Here the biaxial strain in its plane is varied until the maximum zone-centre phonon frequency without LO shift of PbI2 (single layer) lies within 0.40 cm⁻¹ of 120.65 cm⁻¹. Every run uses PBEsol and the program VASP. The calculations can be carried out only at the following settings: -1, 0, +1 and +2 %.

Starting at 0 %, the result is 123.40 cm⁻¹. Since the result is too high and its trend is not yet known, a second calculation is carried out at -1 %, giving 126.29 cm⁻¹. A linear estimate from the last two runs puts the target at roughly +1.0 %. The nearest setting we can use is +1 %, and there the result is 120.55 cm⁻¹. This is within the tolerance, so the search stops here.